## Searching crystals of space group Cm for a target band gap

Among 14 crystals of space group Cm, one with a band gap of 2.2 eV (tolerance 0.1 eV) is wanted. Candidates are calculated singly with r2SCAN in the unnamed code.

The mean atomic mass of each candidate is already known:

```
candidate  mean atomic mass (u)
Zn7BeO8                    37.2
Ga2O3                      37.5
Ga3BAs4                    65.0
Ga3AlAs4                   67.0
SnO2                       50.2
AlGa3P4                    45.0
RbMgSbO3                   46.6
MgZn7O8                    38.1
PtS2                       86.4
ScAl3N4                    22.7
BaTiO3                     46.6
B4C                        11.1
Al3BSb4                    72.3
ScAl7N8                    21.6
```

Previous results for crystals of space group Cm show mean atomic mass and band gap moving in opposite directions in most cases, with a higher mean atomic mass usually paired with a smaller band gap. This guides the selection.

First, ScAl3N4 is calculated, giving a band gap of 4.2 eV. The result is above the target. We move to a higher mean atomic mass and try SnO2 (50.2 u), which gives 2.2 eV. This crystal meets the target of 2.2 eV within tolerance, so the search stops.